For WSi2 (I4/mmm), the aim was to find the biaxial strain in the (001) plane at which the minimum optical phonon frequency came to 254 cm⁻¹, to within 1 cm⁻¹. This was done by calculations with PBEsol, using VASP. Calculations could be performed at -1, -0.5, 0, +0.5 and +1 %, and at these settings alone.

The search began at 0 %, where the value came out at 262 cm⁻¹. As the result lay above the target and the direction was not yet known, a second run was made at +0.5 %. This gave 257 cm⁻¹. By a linear estimate through the last two points, the target lay at about +0.80 %. At +1 %, the nearest setting that could be used, the result was 250 cm⁻¹. The results for +0.5 % and +1 %, two neighbouring settings, bracketed the target of 254 cm⁻¹ without either lying within the tolerance, so no setting was found. The closest result, 257 cm⁻¹, came from +0.5 %. A linear estimate put the crossing at about +0.71 %.